We want to find the strain along [001] under uniaxial stress at which LaYAl2O6 (I-42m) has a volume per atom of 10.461 Å³, within 0.004 Å³. The runs are done with PBEsol, using VASP. We should keep in mind that runs can only be made at the following settings: -1, -0.5, 0, +0.5 and +1 %.

We begin at -0.5 % and obtain 10.398 Å³. The value so far is too low. Since stretching a crystal usually gives it more volume, the next setting should lie on the side this indicates, and so we take +0.5 %, which gives 10.438 Å³. If we draw a straight line through the last two points, it meets the target near +1.07 %. We take +1 %, the closest setting we have, and obtain 10.458 Å³. That lies within the tolerance of the target, so the search ends here.

The following table gathers the runs from the preceding steps, kept in their original order.

```
strain (%)  volume per atom (Å³)
-0.5                      10.398
0.5                       10.438
1                         10.458
```